Goal: find the biaxial strain in the (001) plane at which the volume per atom of Li2PdH4 (I4/mmm) is 8.9 Å³, give or take 0.1 Å³. The calculations are done with r2SCAN in GPAW. Only a fixed set of settings is available for runs, namely -3, -1.5, 0, +1.5 and +3 %.

The first result, at 0 %, is 9.4 Å³.

So far the result is too high. The physics helps here: stretching a crystal usually gives it more volume. Following that, we go to -1.5 %, which gives 9.2 Å³.

A linear estimate based on the last two runs lands at about -3.7 %. The run at the nearest setting, -3 %, gives 8.9 Å³.

That lands within the tolerance, so we are done after three runs.

The table below collects every run from this page, in the order they were made.

| strain (%) | volume per atom (Å³) |
|---|---|
| 0 | 9.4 |
| -1.5 | 9.2 |
| -3 | 8.9 |